### Finding the pressure at which TeI2 (rutile) reaches a wanted density

Using GPAW 26.7.0 with PBE+D3(BJ), we search for the pressure at which the density of TeI2 (rutile) equals 4.747 g/cm³, allowing 0.030 g/cm³. Runs can be performed at 0, 0.5, 1 and 2 GPa, but not at any intermediate setting.

We start at 1 GPa, which gives 4.917 g/cm³. The value we have is too high, and pressure raises the density. This places the next run at 0 GPa, which returns 4.556 g/cm³. Drawing a straight line through the latest two points puts the target near 0.53 GPa. At 0.5 GPa, the closest setting, the result is 4.758 g/cm³. The result falls within the tolerance, and no further runs are needed.